# Which of the crystals that contain sulfur reaches a chosen maximum zone-centre phonon frequency without LO shift

The task is to find, among 12 crystals that contain sulfur, a crystal with a maximum zone-centre phonon frequency without LO shift of 3331.8 cm⁻¹ within 10.0 cm⁻¹. We use r2SCAN in the unnamed code and treat the candidates one by one.

Previous calculations provide the volume per atom of all candidates, and the following table summarizes them.

```
candidate	volume per atom (Å³)
CaCu2SiSeS3 (Cm)	20.363
MgCu2SnS4 (I-42m)	20.608
Mg2CdSeS2 (Cmc2_1)	24.630
Hg4TeSe2S (P3m1)	30.112
MgH2SO5 (C2/c)	9.882
CdPb2SeS2 (P-3m1)	25.250
Hg4SeS3 (Pmm2)	26.882
CdZnS2 (P3m1)	22.385
Na4Mg2CS2 (P4/mmm)	20.336
CuAu2PS4 (I-4)	19.564
Mg2ZnSe2S (I-4m2)	23.874
ThGeS (I4/mmm)	22.508
```

The choice of the next candidate follows a trend seen in earlier results for crystals that contain sulfur: a larger volume per atom mostly comes with a lower maximum zone-centre phonon frequency without LO shift.

For CdZnS2, our first candidate, the calculation yields 339.8 cm⁻¹.

We are below the target and move to CuAu2PS4, whose volume per atom of 19.564 Å³ is smaller. This gives 441.7 cm⁻¹.

The value lies below the target. We therefore choose MgH2SO5, with a smaller volume per atom of 9.882 Å³, and obtain 3329.3 cm⁻¹.

The crystal therefore satisfies the condition, and the search stops here.